The strain along [0001] under uniaxial stress is varied until the calculated minimum direct gap of CuI (wurtzite) comes within 0.004 eV of 0.970 eV. All runs use PBEsol in Elk 10.4.9. These calculations used structures relaxed in advance with PBE. No settings other than 0, +1, +2 and +3 % are accessible to calculation.

The search begins at +3 %, where the result is 0.935 eV. The value from the first run was too low, and that run already used an extreme setting. So the search can only go one way. +1 % comes next and gives 0.996 eV. The straight line through the two most recent points crosses the target at about +1.9 %. A run at +2 %, the nearest available setting, gives 0.967 eV. This satisfies the tolerance. In total the search comprised three runs.